### Adjusting the biaxial strain in the (001) plane to set the volume per atom of SrLi2Nb2O7 (Cmcm)

Let us ask at what biaxial strain in the (001) plane the volume per atom of SrLi2Nb2O7 (Cmcm) equals 12.041 Å³, allowing a tolerance of 0.020 Å³. The answer comes from calculations with PBE, made in Quantum ESPRESSO. Only a discrete set of settings can be examined here, namely -1.5, -0.75, 0, +0.75 and +1.5 %.

At −0.75 %, the starting point, the result is 11.913 Å³. The value so far is too low. Since stretching a crystal usually gives it more volume, the next setting lies on the side that corrects this, and it is 0 %. It gives 12.034 Å³. With this result inside the tolerance, the search is complete. It took two runs.